Finding a crystal with a given maximum gap near the Fermi level among point defects in crystals that contain molybdenum

We search 15 point defects in crystals that contain molybdenum for one with a maximum gap near the Fermi level of 0.56 eV, within 0.02 eV, computing candidates one by one with r2SCAN+rVV10 in VASP 6.6.1. Earlier calculations give the change in volume per atom of each candidate, listed below.

```
candidate   crystal structure                      defect  change in volume (%)
WMo3Te7Se                P3m1                    4.76% Sb                 −0.51
MoSeS                     R3m                      25% Cl                 −1.94
Mo4Te5S3                   Cm   I-doped, cell of 24 atoms                  2.73
Mo2Te3S                  Imm2                    8.33% Bi                  0.13
WMoSe2S2                 P3m1  Ta-doped, cell of 24 atoms                  0.53
W3MoSe8                  Pmm2                    12.5% Br                  0.91
WMoTe2Se2                P3m1   S-doped, cell of 36 atoms                 −0.49
W3MoTe8                  Imm2                    12.5% Bi                  0.35
WMoTe4                  P-6m2  Se-doped, cell of 24 atoms                 −1.11
MoTeS                   P-6m2  As-doped, cell of 24 atoms                 −0.32
WMoTeSe3                 P3m1  In-doped, cell of 24 atoms                  3.62
Mo2Te3Se                 Pmm2  Sb-doped, cell of 24 atoms                 −0.55
Mo4Te5Se3                  Pm   S-doped, cell of 24 atoms                 −0.82
WMo3Te4S4                  Pm  Ta-doped, cell of 24 atoms                  0.69
WMo3Te6Se2                 Pm                    8.33% Bi                 −0.24
```

The choice is guided by earlier results for point defects in crystals that contain molybdenum: where the change in volume per atom is larger, the maximum gap near the Fermi level is mostly smaller.

1. We start with MoSeS with 25% Cl, which gives 0.70 eV.
2. The value lies above the target. Next is S-doped Mo4Te5Se3, whose change in volume per atom of −0.82 % is larger, and it gives 0.58 eV.

The search is therefore over: this crystal meets 0.56 eV.